### Strain along [111] under uniaxial stress as a handle on the transverse strain of Si5Sn3 (P-43m)

For Si5Sn3 (P-43m), we want the strain along [111] under uniaxial stress that gives a transverse strain of 0.479 % within 0.050 %. Calculations with PBEsol in VASP settle this. Keep in mind that runs can be done only at -2.4, -1.2, +1.2 and +2.4 %.

We start at +1.2 % and obtain -0.233 %.

Because a crystal that is stretched in one direction usually shrinks across it, a value that is too low calls for -2.4 % next. This run gives 0.507 %. That meets the target: at -2.4 %, the result is 0.507 %, after two runs in all.